HSE06 calculations in VASP 6.6.1 are run on 12 films with (001) faces, one at a time, until one shows an electron affinity of 4.427 eV within 0.100 eV. The geometries come from a prior relaxation with PBEsol. The table lists the band gap of each candidate, taken from earlier calculations.

```
candidate     crystal structure                               film  band gap (eV)
CsI(001)              rock salt                              3.8 Å           4.73
PtSnS(001)                P2_13                              9.2 Å           1.13
SnPbF4(001)                   –             8 Å, Sn at the surface           4.95
KNaCl2(001)                   –            12 Å, Na at the surface           5.95
NbInO4(001)                P2/c                              5.1 Å           4.24
KCl(001)              rock salt                              9.4 Å           6.19
NaAsF6(001)               Fm-3m                              8.1 Å           7.72
InS(001)                   Pnnm                              7.9 Å           2.03
SiGe2Br(001)                  –  10 Å, H-capped, Br at the surface           1.42
LaTaO4(001)              P2_1/c                              7.6 Å           5.57
TiO2(001)                rutile                              7.4 Å           3.13
Ge2SnO6(001)               C2/c                             10.6 Å           2.85
```

Earlier calculations on films with (001) faces show band gaps and electron affinities mostly moving in opposite directions: a larger band gap tends to come with a smaller electron affinity. The search relies on this. The first calculation, for KNaCl2(001), gives an electron affinity of 1.790 eV. This is too low, so the next candidate has a smaller band gap: InS(001), at 2.03 eV. It gives 3.898 eV. To raise the value, the next choice has a smaller band gap: SiGe2Br(001), with 1.42 eV, giving 4.423 eV. This crystal is the match, and the search concludes.